Target for this search: a density of 8.188 g/cm³ for ScTaO4 (P-4m2), within 0.010 g/cm³, set by choosing the pressure. The runs are done with LDA in VASP 6.6.1. Runs are possible only at the following settings: 0, 2, 4 and 8 GPa.

The first run, at 0 GPa, gives 7.908 g/cm³. At present the value is too low. Physics tells us that pressure raises the density, so 2 GPa comes next. Its result is 7.981 g/cm³.

The linear estimate through the last two points is about 7.7 GPa. At 8 GPa, the nearest setting available, the result is 8.185 g/cm³. With 8.185 g/cm³ at 8 GPa, the target of 8.188 g/cm³ is met after three runs.